Determination of the strain along [010] under uniaxial stress required for a target volume per atom in Si5GeN8 (Pm)

The strain along [010] under uniaxial stress at which the volume per atom of Si5GeN8 (Pm) reaches 10.949 Å³, within 0.010 Å³, was determined from PET-OMat-S calculations performed with UPET. Only the settings -1, 0, +1 and +2 % could be sampled in the calculations.

The first calculation, performed at +2 %, yielded 11.081 Å³. The value obtained so far was too high. Since stretching a crystal usually gives it more volume, the search moved to 0 %, which gave 10.945 Å³. Agreement within the tolerance was thereby reached after two runs, and the search was ended. Exactly 10.949 Å³ would be reached at approximately +0.06 %, as estimated by interpolation between the runs.